## Crystals that contain tin with a prescribed band gap

Which of the 12 crystals that contain tin has a band gap of 2.155 eV, within 0.100 eV, is found by calculating candidates in turn with PBE in VASP 6.6.1. The structures used here are those relaxed with PBEsol. The mean atomic mass is already known for each candidate and is listed below.

```
candidate   structure  mean atomic mass (u)
TiSi2SnO8        P3m1                    29
BaSrHfSnO6      F-43m                    62
Sn4TeSe2S        C2/m                    99
SiSn3O8            C2                    43
Au6GeSn          Pmm2                   172
CaMgSnO4         I4mm                    35
SnO2           P3_221                    50
ZrHf2SnO8        Pmm2                    58
ZrSnSe2S2        Cmm2                    72
SnTe        rock salt                   123
MnNiRhSn        F-43m                    84
Ge2SnSe3         P3m1                    83
```

Earlier results for crystals that contain tin show that those with a higher mean atomic mass mostly have a smaller band gap. This guides the choice of the next candidate. Sn4TeSe2S is calculated first and gives 0.000 eV. To raise the result, SiSn3O8 is taken next, with a lower mean atomic mass of 43 u. It gives 1.351 eV. Since the value is below the target, we move to a lower mean atomic mass and take TiSi2SnO8, whose mean atomic mass is 29 u. The result is 3.417 eV. From the last two results, a straight line places the target near a mean atomic mass of 38 u. Nearest among those left: CaMgSnO4 (35 u). Result: 2.135 eV. This crystal meets the target 2.155 eV within the tolerance, so it is the one sought. The search ends after four runs.